Screening crystals that contain indium by volume per atom

This part records a search among 11 crystals that contain indium for a volume per atom of 25.774 Å³, within 0.800 Å³. Each candidate was calculated on its own with WC in SIESTA 5.4.2. Each candidate is listed below with its mean atomic mass, known in advance.

| candidate | structure | mean atomic mass (u) |
|---|---|---|
| Al2InCuO4 | P-6m2 | 37.0 |
| GaInSe2 | I4/mcm | 85.6 |
| GaIn3N4 | R3m | 58.8 |
| Sc5InN6 | C2/m | 35.3 |
| Lu2In3Sn3 | Pmm2 | 131.3 |
| GaIn5Sb5P | Cm | 107.0 |
| AlIn2SbAs2 | Imm2 | 88.0 |
| MgSc4HfIn2O12 | C2 | 40.2 |
| GaIn5SbAs4P | Cm | 91.4 |
| GaInSbAs | R3m | 95.3 |
| BaInBi | P6_3/mmc | 153.7 |

I chose candidates using a trend from earlier results for crystals that contain indium. Within this group, a higher mean atomic mass is mostly accompanied by a larger volume per atom.

1. The search began with MgSc4HfIn2O12, which gave a volume per atom of 14.103 Å³.
2. To bring the value up, I turned to a crystal with a higher mean atomic mass. That was GaIn5SbAs4P, at 91.4 u, which gave 28.244 Å³.
3. Following a straight line through the last two results leads to a mean atomic mass of about 82.5 u. I ran GaInSe2, the nearest remaining candidate at 85.6 u, and obtained 25.270 Å³.

That matches the target of 25.774 Å³ within the tolerance, which makes this crystal the one sought. The search took three runs.